For Fe2CoNi (I-4m2), I searched for the strain along [110] under uniaxial stress that gives a transverse strain of 0.550 % within 0.070 %, using calculations with PBEsol in VASP. I could only run the calculations at -2.4, -1.2, +1.2 and +2.4 %.

The first calculation was at -2.4 %, and the result was 0.697 %. The value so far was too high. Since a crystal that is stretched in one direction usually shrinks across it, I moved to +1.2 %, which gave -0.363 %. One of the runs at -2.4 % and +1.2 % was above the target and the other below, so I chose -1.2 % between them and got 0.349 %. My search ended without a suitable setting. The target of 0.550 % falls between the results of -2.4 % and -1.2 %, and since these are neighbours, there is nothing in between to try. The closest result is 0.697 %, for -2.4 %. Interpolating linearly, I would expect the target at about -1.9 %.